## Tuning the maximum atomic spin moment of CrGa4 (C2/m) by varying the biaxial strain in the (001) plane

The task is to find the biaxial strain in the (001) plane that gives CrGa4 (C2/m) a maximum atomic spin moment of 2.377 μB within 0.020 μB. Each run is a PBEsol calculation in VASP. All geometries come from an earlier relaxation with PBE. We can run the calculations at -2, -1, 0, +1 and +2 % and at no other setting.

I started at 0 %, which gives 2.552 μB.

That is too high, and one run does not show which way to go, so the second run is at -2 %. It gives 2.368 μB.

This is within tolerance: 2.368 μB at -2 %, against a target of 2.377 μB, reached in two runs.